Matching a target ionisation energy within a set of films with (001) faces

Objective: one of 12 films with (001) faces with an ionisation energy of 5.213 eV, to within 0.100 eV. Method: HSE06@PBE in GPAW 26.7.0, one candidate per run. The calculations used structures relaxed at the r2SCAN level.

For each candidate, the band gap is available from earlier calculations and is given in the table below.

```
candidate     crystal structure                    film  band gap (eV)
MgZnO2(001)                   –  8 Å, Zn at the surface           3.13
ZrO2(001)                P2_1/c                  10.3 Å           5.45
CaMoO4(001)              I4_1/a                   5.7 Å           5.51
Si3Ge2(001)                C2/m        16.1 Å, H-capped           1.50
Y2HfO5(001)                Cmcm                   5.4 Å           3.93
CsGaS2(001)                C2/c                   8.3 Å           3.76
HfO2(001)                  Pbca                  15.1 Å           5.09
NaCl(001)             rock salt                   5.6 Å           6.40
Na3SbS4(001)              I-43m                  17.8 Å           3.10
SrH2(001)                  Pnma                  10.8 Å           4.03
ZrGeO4(001)              I4_1/a                   7.9 Å           5.77
RbBSe3(001)              P2_1/c                   8.9 Å           2.68
```

The selection is guided by earlier results for films with (001) faces: in these, band gap and ionisation energy mostly increase together.

Starting with CaMoO4(001), the ionisation energy is 8.517 eV. Since the result is too high, the next candidate has a smaller band gap. RbBSe3(001), with 2.68 eV, gives 5.196 eV. The crystal therefore matches the target of 5.213 eV within tolerance, after two runs.